I look for the thickness of a film with (110) faces at which the band gap of ZnS (zinc blende) comes to 2.418 eV, within 0.002 eV, using PBE in GPAW. My calculations cover 3.8, 5.8, 7.7 and 9.6 Å and nothing else.

Starting at 9.6 Å, I get 2.334 eV. The first run uses the setting at one end of the range and gives a value that is too low. Only settings on one side remain, so 7.7 Å comes next. It gives 2.415 eV. The last step helped but not enough, so I go on to 5.8 Å, which gives 2.419 eV. This result is within the tolerance, which ends the search after three runs.